One of 11 crystals of space group Pm is to be identified whose minimum direct gap comes to 0.75 eV, within 0.10 eV. The candidates are calculated in turn with LDA in VASP 6.6.1. All calculations use structures relaxed beforehand with PBE. For all candidates the mean atomic mass is available in advance. It is listed below.

```
candidate    mean atomic mass (u)
Si5GeN8                     23.22
SiGeSn2O8                   38.84
HfSiGe3SnN8                 46.80
Ge2TeS                      76.23
Si2GeSn3N8                  42.64
HfSn3O8                     55.22
AlGaIn2N4                   47.80
In4Te2SeS                  103.19
SiGePb2O8                   53.59
HfSi5N8                     30.78
KNaH2S2                     21.37
```

The selection relies on a trend found earlier for crystals of space group Pm: a higher mean atomic mass mostly accompanies a smaller minimum direct gap.

Starting with SiGePb2O8, one obtains 0.25 eV.

Since the value is too low, the search moves to a lower mean atomic mass and takes Si2GeSn3N8 (42.64 u), which yields 1.22 eV.

A straight line through the two latest results reaches the target at a mean atomic mass near 47.95 u. With 47.80 u, AlGaIn2N4 is the nearest remaining candidate and gives 0.80 eV.

Since this crystal matches the target of 0.75 eV, the search concludes with it.